The task is to find, among 10 crystals that contain oxygen, a crystal with an elastic constant C11 of 83.4 GPa, within 9.0 GPa. Each candidate is calculated in turn with MACE-MPA-0 in MACE 0.3.16.

Earlier calculations give the formation energy of each candidate, listed below.

| candidate | formation energy (eV/atom) |
|---|---|
| TiRuPb2O6 (P4/mmm) | -1.76 |
| TiNbO4 (R-3m) | -2.69 |
| Ca2TiTaO6 (Fm-3m) | -3.12 |
| RbGaSiO4 (P6_3) | -2.50 |
| ScBiSO2 (I4mm) | -2.01 |
| Ba3ZrTi2O9 (P-3m1) | -3.27 |
| CdCu2GeO4 (P-3m1) | -0.91 |
| BaSrHfPbO6 (P4_2/mmc) | -2.66 |
| CsCa4AsO3 (P-6m2) | -1.95 |
| Li6MgO4 (P6_3mc) | -1.95 |

For crystals that contain oxygen, earlier results suggest a simple guide: a higher formation energy usually comes with a lower elastic constant C11. Our first calculation is for RbGaSiO4, and it gives an elastic constant C11 of 98.1 GPa. We need to come down, so we try a higher formation energy: CsCa4AsO3 at -1.95 eV/atom, which gives 84.9 GPa. That meets the target of 83.4 GPa, and this crystal is the one we were after.